# Finding the biaxial strain in the (0001) plane at which Al (P6_3/mmc) reaches a target Fermi velocity

We seek the biaxial strain in the (0001) plane at which the Fermi velocity of Al (P6_3/mmc) reaches 12.93 ×10⁵ m/s within 0.02 ×10⁵ m/s, using calculations with PBEsol in GPAW. Runs exist for 0, +1, +2 and +3 % and for no other setting.

We start at 0 %, which gives 13.05 ×10⁵ m/s. With the first run at an end of the range and its value too high, the remaining candidates all lie on one side. +2 % comes next and yields 12.78 ×10⁵ m/s.

A linear estimate from the last two runs puts the target at about +0.9 %. The nearest setting available is +1 %, which gives 12.94 ×10⁵ m/s. This is within tolerance of the target, and the search ends.